# Which of the crystals of space group Pmm2 has the wanted minimum optical phonon frequency

I looked for a crystal among 12 crystals of space group Pmm2 whose minimum optical phonon frequency is 40.9 cm⁻¹, allowing 2.0 cm⁻¹ either way, using PET-OMAD-S in UPET on one candidate at a time. Below is the bulk modulus of each candidate, taken from earlier calculations.

\begin{tabular}{lr}
\hline
candidate & bulk modulus (GPa) \\
\hline
In3BAs2P2 & 68.85 \\
WMoSiC & 248.53 \\
AlIn3SbN3 & 99.03 \\
AlGa3SbP3 & 69.83 \\
Ta2NbVC4 & 290.84 \\
Ga6Sb3AsP2 & 58.77 \\
AgPtMo2 & 242.35 \\
GaInBiAs & 45.38 \\
AlGa3Sb2P2 & 62.22 \\
Cd2Hg2Te2SeS & 46.38 \\
GaIn3Sb3As & 44.45 \\
Ag3Au3Sn2 & 99.57 \\
\hline
\end{tabular}

Earlier results for crystals of space group Pmm2 show that those with a higher bulk modulus mostly have a higher minimum optical phonon frequency. I use this to guide the choice.

I start with AlGa3Sb2P2, which gives 51.7 cm⁻¹. Too high, so I move to a lower bulk modulus and pick GaIn3Sb3As (44.45 GPa). The result is 37.7 cm⁻¹. The last two results define a straight line that reaches the target at a bulk modulus of about 48.51 GPa. Of the candidates not yet calculated, Cd2Hg2Te2SeS (46.38 GPa) is closest, and its result is 15.1 cm⁻¹. Against the rule of thumb, Cd2Hg2Te2SeS takes the value further from the target. So the bulk modulus is not the only factor, and the search continues. To bring the value up I go to a higher bulk modulus: Ga6Sb3AsP2 at 58.77 GPa gives 41.8 cm⁻¹. That matches the target of 40.9 cm⁻¹, so the search ends here after four runs.